Take Ge2SiN4 (Pm). Which biaxial strain in the (001) plane gives it a minimum direct gap of 2.79 eV, to within 0.02 eV? We'll find out by running PBEsol in GPAW. We can't pick any setting we like. We can run at 0, +1, +2 and +3 %, and only there.

Let's begin at 0 %. We get 2.90 eV.

The first run used the extreme setting. Its value came out too high. That leaves one direction. We try +2 % and get 2.67 eV.

Put a straight line through those two points. The target sits at roughly +1.0 %. We run +1 %, the nearest setting, and get 2.80 eV.

Close enough to 2.79 eV. We can stop.